### Finding a crystal with a chosen elastic constant C13 among crystals that contain manganese

Which of 16 crystals that contain manganese has an elastic constant C13 of 61.58 GPa, within 6.00 GPa? To find out, we calculate the elastic constant C13 of one candidate after another with PET-OMat-S in UPET 0.3.1.

Previous calculations have established the volume per atom of each candidate. These values are collected here.

| candidate | structure | volume per atom (Å³) |
|---|---|---|
| Mg2Mn6CN | P4/mmm | 11.7 |
| Mn2Ni9Pt | P4/mmm | 11.6 |
| Sr2TiMnO6 | P4/mmm | 12.0 |
| Y4MnFe3Si4 | P-4m2 | 17.9 |
| ZrMnInAu | P4mm | 19.3 |
| CaMnCoP2 | I-4m2 | 14.8 |
| Ba2MnCrO6 | P-3m1 | 14.4 |
| MnAl2ReSi2 | P-4m2 | 15.2 |
| Mn3Fe2 | I4/mmm | 11.1 |
| La2MnCoO6 | R-3 | 12.1 |
| MnGa2Ru | P4/mmm | 14.0 |
| Mn3HgTe4 | P-3m1 | 26.9 |
| Mn2Fe3Co3 | R-3m | 11.4 |
| MnCr3GaIn | P4mm | 13.5 |
| Mn2Pd | P-3m1 | 14.6 |
| YScMn2O6 | P-3m1 | 12.2 |

Since earlier results for crystals that contain manganese show that a larger volume per atom mostly goes with a lower elastic constant C13, the volume per atom serves as a guide in this search.

1. The first candidate is Sr2TiMnO6, and its elastic constant C13 comes out as 81.03 GPa.
2. This is too high, so a crystal with a larger volume per atom is next: MnCr3GaIn, whose volume per atom is 13.5 Å³. It gives 98.61 GPa.
3. For MnCr3GaIn the value moved the wrong way, which shows that the volume per atom is not the only factor. The search continues from here. Since the value is too high, the next candidate is Y4MnFe3Si4, with a larger volume per atom of 17.9 Å³. Its result is 60.83 GPa.

The search is complete after three runs, with this crystal as the result.